Goal: an electron affinity of 4.2 eV, within 0.1 eV, among 10 films with (001) faces. One candidate per run, calculated with LDA in SIESTA. The structures were relaxed beforehand with PBEsol. Earlier calculations give the band gap of each candidate:

| candidate | crystal structure | film | band gap (eV) |
|---|---|---|---|
| BaTiAg2Se4(001) | I222 | 8.4 Å | 1.08 |
| YNbO4(001) | P2/c | 10.5 Å | 3.49 |
| TiGeO4(001) | I4_1/a | 5.1 Å | 2.76 |
| MgSiO3(001) | C2/m | 5.5 Å | 2.76 |
| SiGeO4(001) | P-42_1m | 16.7 Å | 0.84 |
| MgGeO3(001) | C2/m | 18.7 Å | 2.37 |
| HfTiO4(001) | P2_1 | 15.1 Å | 2.50 |
| Ba2ZnO3(001) | C2/c | 12.4 Å | 2.48 |
| Ag2CO3(001) | P2_1/m | 4.9 Å | 1.48 |
| ZnWO4(001) | P2/c | 7.4 Å | 2.02 |

Earlier results for films with (001) faces indicate that those with a larger band gap mostly have a smaller electron affinity, and the search uses this.

The search starts with Ba2ZnO3(001), whose electron affinity comes out as 1.3 eV. The result lies below the target, so the search moves to a smaller band gap. SiGeO4(001), at 0.84 eV, gives 5.6 eV. The last two results give a linear estimate of about 1.37 eV for the band gap, so Ag2CO3(001), at 1.48 eV, is next. It gives 4.5 eV. The result lies above the target, so the search moves to a larger band gap. ZnWO4(001), at 2.02 eV, gives 5.7 eV. The result for ZnWO4(001) moved away from the target, against the rule of thumb, so band gap is not all that counts. The search continues. Next, with a larger band gap: MgGeO3(001) (2.37 eV), giving 4.2 eV. This crystal is the match, found after five runs.